Finding the biaxial strain in the (11-20) plane that gives NbN (NiAs type) the mean nearest-neighbour distance I want

Which biaxial strain in the (11-20) plane brings the mean nearest-neighbour distance of NbN (NiAs type) to 2.236 Å, within 0.001 Å, can be answered with PET-OMat-S calculations in UPET 0.3.1, and that is what was done here. The choice is restricted to -0.5, 0, +0.5 and +1 %, since those are the only settings at which runs can be made.

The first run, at 0 %, gives 2.229 Å. Because stretching a crystal usually moves its atoms apart, a result that is too low points toward +1 %. Running that setting gives 2.236 Å. That is within the tolerance of the target, so the search stops here.